Here is how I found the biaxial strain in the (010) plane at which TiBr2F2 (Cmmm) has a density of 3.22 g/cm³, to within 0.01 g/cm³. All runs were done with PBE+D3(BJ) in GPAW 26.7.0. Bear in mind that the calculations can be set up at -2, -1, 0, +1 and +2 % and at no other settings.

At 0 %, the first calculation came out at 3.34 g/cm³.

The value so far was too high, and since stretching a crystal usually lowers its density, the next setting had to lie on the side that corrects this. I chose +2 %, which gave 3.22 g/cm³. Since this lies within the tolerance, the search was complete after two runs.